### Finding the strain along [100] under uniaxial stress that gives Al4CuAu (Cccm) a target density

The goal is a density of 6.48 g/cm³, within 0.01 g/cm³, for Al4CuAu (Cccm), and the setting we vary is the strain along [100] under uniaxial stress. All runs use PBEsol in VASP. The settings open to us are -2.4, -1.2, 0, +1.2 and +2.4 %, and no runs are possible in between.

A first run at 0 % comes out at 6.44 g/cm³. Our current value is too low. Physics points the way here: stretching a crystal usually lowers its density. Following that, we moved to -2.4 % and obtained 6.53 g/cm³. A straight line through the last two runs reaches the target at about -1.1 %. The nearest available setting is -1.2 %, and it gives 6.48 g/cm³. That is close enough to the target of 6.48 g/cm³, and no further runs are needed.